A crystal with the wanted Young's modulus among crystals that contain phosphorus

Question: which of 12 crystals that contain phosphorus has a Young's modulus of 102.4 GPa, within 9.0 GPa? The Young's modulus is calculated for one candidate at a time, with PET-MAD-S 1.6+D3(BJ) in UPET.

Known formation energy values for the candidates, from earlier calculations:

```
candidate     structure  formation energy (eV/atom)
ZnAl2P2I2          Fmm2                      -0.499
In4SbP3            Amm2                      -0.273
As4P3Br3             Cm                      -0.117
GaIn2As2P         P-4m2                      -0.374
GaIn5P6           P-4m2                      -0.373
B2PN              P-4m2                      -0.486
Ta3NbP4              C2                      -1.082
AlGa3In2AsP5         P1                      -0.472
Ga2In2Sb2AsP         P1                      -0.283
Al2Ga5As5P2         R3m                      -0.506
Al2B3As2P3           Cm                      -0.250
Al2PN               R3m                      -0.827
```

Among crystals that contain phosphorus, a higher formation energy mostly goes with a lower Young's modulus, according to earlier results. The choice follows this. First candidate: As4P3Br3, with a Young's modulus of 25.7 GPa. The result lies below the target. The next candidate therefore has a lower formation energy: In4SbP3, at -0.273 eV/atom, which gives 67.6 GPa. On a linear estimate, the required formation energy is about -0.403 eV/atom. The nearest remaining crystal, GaIn2As2P with -0.374 eV/atom, gives 82.9 GPa. Linear estimate: target at a formation energy near -0.503 eV/atom. Of the remaining candidates, Al2Ga5As5P2 at -0.506 eV/atom comes closest. Result: 106.8 GPa. This crystal fits the target, and the search ends after four runs.